### Target density for Al2O3 (R-3), varying the biaxial strain in the (0001) plane

This search looks for the biaxial strain in the (0001) plane that brings the density of Al2O3 (R-3) to 3.855 g/cm³, within 0.010 g/cm³, using PBE in VASP. We can run at -4.5, -3, -1.5 and 0 %, nothing in between.

Starting at 0 %: 3.677 g/cm³.

Current result too low, and stretching a crystal usually lowers its density, so the search moves to -1.5 %. Result: 3.766 g/cm³.

Following a straight line through the last two runs, about -3.0 % should hit the target. At -3 %, the nearest setting available, the result is 3.858 g/cm³.

Target reached within the tolerance after three runs, so no further runs are needed.